# Which of the crystals of space group Pmmm that contain platinum had the maximum zone-centre phonon frequency without LO shift we wanted

The question was which of 14 crystals of space group Pmmm that contain platinum had a maximum zone-centre phonon frequency without LO shift of 202 cm⁻¹, within 5 cm⁻¹. We calculated the maximum zone-centre phonon frequency without LO shift one candidate at a time, with PET-OMat-S in UPET.

We already had the mean atomic mass for each candidate, as the table below shows.

| candidate | mean atomic mass (u) |
|---|---|
| Fe2Co3Ni2Pt | 75.1 |
| MnFe3Ni2Pt2 | 91.3 |
| Mg3PtTe2Se2 | 85.1 |
| Mn2FePt | 90.2 |
| FeNiPdPt | 104.0 |
| Pd5Pt | 121.2 |
| Ti2TaPtSi4 | 73.0 |
| MnCoNiPt | 91.9 |
| CoNiPtRu | 103.4 |
| MnCoNi5Pt | 75.3 |
| Ti4Al7Pt | 48.0 |
| FeCoNiPt | 92.1 |
| Mn6CoPt5 | 113.7 |
| Pd3Pt3Si2 | 120.1 |

Earlier results for crystals of space group Pmmm that contain platinum showed that those with a higher mean atomic mass mostly had a lower maximum zone-centre phonon frequency without LO shift. We used that to guide the choice.

The search began with MnCoNiPt, at 243 cm⁻¹.

With the result above the target, we chose Mn6CoPt5, which had a higher mean atomic mass at 113.7 u, and got 273 cm⁻¹.

This time the rule of thumb failed. Mn6CoPt5 took us further from the target, so the mean atomic mass was not all that counted. We kept going. To bring the value down, the next pick had a higher mean atomic mass. It was Pd5Pt, whose mean atomic mass was 121.2 u, and the result was 205 cm⁻¹.

This was the crystal we wanted, so we stopped there.